Finding the strain along [110] under uniaxial stress that gives AlAs (zinc blende) a desired band gap

This section seeks the strain along [110] under uniaxial stress at which AlAs (zinc blende) attains a band gap of 2.07 eV, to within 0.02 eV, using HSE06 as implemented in VASP 6.6.1. Structural relaxation had been performed earlier with PBEsol, and the resulting crystal structures were used as they were. Calculations are available only at -3.6, -2.4, -1.2 and 0 %, so the answer can be given only in terms of these settings.

The first run, at 0 %, gives 2.13 eV.
The opening run used a setting at the limit of the range, and its value turned out to be too high. This left only one side of the range open, so the search moved on to -1.2 %, where the value was 2.02 eV.
Since the target of 2.07 eV falls between the results at -1.2 % and 0 %, two adjacent settings, and neither is within the tolerance, the search concludes without a match. The nearer of the two is -1.2 %, which gave 2.02 eV, and a linear interpolation suggests that the target would be reached near -0.7 %.